A target mean nearest-neighbour distance among crystals of space group C2/m

This search goes through 8 crystals of space group C2/m to find a mean nearest-neighbour distance of 2.41 Å, within 0.03 Å. One candidate is calculated at a time, using MACE-MPA-0+D3(BJ) in MACE 0.3.16. The mean atomic mass is already known for every candidate:

```
candidate   mean atomic mass (u)
As2S3                      49.20
AlInCu2O4                  41.61
ZrZnO3                     40.92
ScIn3Cu4O8                 48.22
Bi4Sb2Te9                 148.52
LaMg2TaO6                  46.45
InSbSe3                    94.70
WMoTeSe3                  107.38
```

Among crystals of space group C2/m, a higher mean atomic mass mostly goes with a larger mean nearest-neighbour distance, according to earlier results. The search uses this as a guide.

1. First comes InSbSe3, with a mean nearest-neighbour distance of 2.76 Å.
2. That is too high, so the next candidate has a lower mean atomic mass: As2S3, with 49.20 u. It gives 2.39 Å.

This crystal meets the target, which ends the search after two runs.